The task is to find, among 11 crystals of 5 elements, one with a maximum zone-centre phonon frequency without LO shift within 30.0 cm⁻¹ of 298.6 cm⁻¹. Each candidate requires a separate PBE calculation in the unnamed plane-wave code.

Earlier calculations give the following values of bulk modulus for the candidates.

| candidate | structure | bulk modulus (GPa) |
|---|---|---|
| Al4In4Sb3AsP4 | R3m | 55.36 |
| CsInWMoO8 | P3m1 | 21.98 |
| CsKPtBr3Cl3 | R3m | 8.39 |
| LuScAlBiO6 | R3 | 147.34 |
| Zn3PbTe2SeS | Cm | 35.98 |
| LuNbSiGeO8 | I-4m2 | 190.87 |
| Zn3HgTe2SeS | Cm | 47.16 |
| LiLaZrTiO6 | P2/m | 154.58 |
| TaNbAl2Pb4O12 | I4/mmm | 171.81 |
| Sc8Al2GaInN12 | P-1 | 200.44 |
| KLaZrTiO6 | P2/m | 160.93 |

Rule from earlier results, limited to crystals of 5 elements: a higher bulk modulus mostly goes with a higher maximum zone-centre phonon frequency without LO shift. This rule guides the choice.

Starting with LuScAlBiO6, the calculated maximum zone-centre phonon frequency without LO shift is 641.9 cm⁻¹.

Since the value lies above the target, Al4In4Sb3AsP4 is chosen for its lower bulk modulus of 55.36 GPa. It yields 405.4 cm⁻¹.

A straight line through the last two results puts the target at a bulk modulus of about 13.82 GPa. Of the crystals left, CsKPtBr3Cl3 comes nearest, with 8.39 GPa, and gives 302.3 cm⁻¹.

The tolerance is met, and this crystal is the one looked for. The search took three runs.